Mean nearest-neighbour distance of Zr3CN (R3c) and the biaxial strain in the (0001) plane required for a given value

Which biaxial strain in the (0001) plane gives Zr3CN (R3c) a mean nearest-neighbour distance of 2.2909 Å, to a tolerance of 0.0010 Å? Runs with PBEsol in VASP 6.6.1 settle the question. Calculations are available at the following settings only: 0, +1, +2 and +3 %.

The search begins at 0 %, which gives 2.2640 Å. Given that stretching a crystal usually moves its atoms apart, a value that is too low points towards +2 %. The run at that setting gives 2.2818 Å.

Linear estimation from the last two runs suggests +3.0 %. Taking the nearest available setting, +3 %, one obtains 2.2907 Å. This falls within the tolerance of the target, so the search ends.